The search looked for a shear modulus of 23.82 GPa, within 1.00 GPa, among 11 crystals that contain phosphorus. Each candidate was calculated in turn in the unnamed plane-wave code at the PBEsol level.

The following table lists the formation energy of every candidate, as obtained in earlier calculations.

```
candidate	structure	formation energy (eV/atom)
In4SbP3	R3m	-0.13
Ga2In5P7	R3m	-0.24
Mg2GeSnAs2P2	C2	-0.27
In5SbAsP3	R3m	-0.14
Ga5BP6	Cm	-0.34
NbVPC	R3m	-0.66
InB2SbP2	P3m1	0.23
Mg2Si2AsP3	C2	-0.38
In6Sb5P	Pmm2	-0.08
Ga5AsP4	I-4	-0.39
Al2PN	P3m1	-0.69
```

The search was guided by a trend seen earlier for crystals that contain phosphorus: where the formation energy was higher, the shear modulus was mostly lower.

1. The search began with Ga5AsP4, which gave 51.05 GPa.
2. The result was too high, so a crystal with a higher formation energy was taken next: In4SbP3, whose formation energy is −0.13 eV/atom. It gave 24.17 GPa.

This was the crystal sought, and the search ended after two runs.